Calculations with PBE in CP2K 2026.2 seek the share of Ge replaced by Si at which the formation energy of ZrGe3O8 (P2/m) equals -1.904 eV/atom, within 0.030 eV/atom. The possible settings are 0, 33.3, 66.7 and 100 %. Values between them were not calculated.

The search starts at 66.7 %. This gives -2.361 eV/atom.

The result is too low. A second run at 0 % shows the direction. It gives -1.920 eV/atom. This is close enough to the target. The search took two runs in all.